### Finding the pressure that gives W4Si3Ge5 (Imm2) a chosen lattice parameter c

The question now is at which pressure the lattice parameter c of W4Si3Ge5 (Imm2) reaches 8.0659 Å, to within 0.0090 Å. I answer it with BEEF-vdW calculations in VASP. I can only run the calculation at 0, 5, 10 and 15 GPa, so I will restrict the search to these settings.

I begin at 0 GPa, which gives 8.1300 Å. The value so far is too high. Since pressure usually shortens the lattice parameters, I move to 10 GPa, which gives 8.0080 Å. From a straight line through the two latest points I estimate about 5.3 GPa. So I run at 5 GPa, the nearest setting available, and find 8.0651 Å. That is within the tolerance, so I stop here.